Finding a crystal with a chosen minimum optical phonon frequency among crystals that contain niobium

This section describes a search over 9 crystals that contain niobium. The target is a minimum optical phonon frequency of 143 cm⁻¹, with a tolerance of 8 cm⁻¹, and each minimum optical phonon frequency is computed with rev-vdW-DF2 in CP2K, one candidate at a time. We start from results that are already available. Earlier calculations give the following values of bulk modulus for the candidates.

<table>
<tr><th>candidate</th><th>structure</th><th>bulk modulus (GPa)</th></tr>
<tr><td>TiNbCN</td><td>P4/mmm</td><td>298</td></tr>
<tr><td>TaNbP2</td><td>Imm2</td><td>199</td></tr>
<tr><td>NbN</td><td>WC type</td><td>320</td></tr>
<tr><td>Ta3Nb</td><td>Fm-3m</td><td>191</td></tr>
<tr><td>TaNbN</td><td>P4/nmm</td><td>263</td></tr>
<tr><td>TaNbS4</td><td>P-6m2</td><td>59</td></tr>
<tr><td>NbMoSe3S</td><td>P3m1</td><td>50</td></tr>
<tr><td>TaNbW2</td><td>F-43m</td><td>248</td></tr>
<tr><td>NbWMo2S8</td><td>Pmm2</td><td>64</td></tr>
</table>

Earlier results suggest a useful rule for crystals that contain niobium: those with a higher bulk modulus mostly have a higher minimum optical phonon frequency. The search followed this rule.

First we calculate TaNbS4 and obtain 28 cm⁻¹. The last result falls short, so we go to Ta3Nb, where the bulk modulus is higher (191 GPa). The calculation gives 122 cm⁻¹. A straight-line estimate through the latest two results gives a bulk modulus of about 220 GPa. Of the candidates not yet calculated, TaNbP2 lies nearest, at 199 GPa, and yields 157 cm⁻¹. It is worth recording how this search ended. The runs completed so far, read alongside the search rule, indicate that the crystal we are looking for should have a bulk modulus between 191 GPa and 199 GPa. None of the remaining candidates lies in that window, so the search closes without a result. Of the crystals computed, TaNbP2 came closest, with 157 cm⁻¹.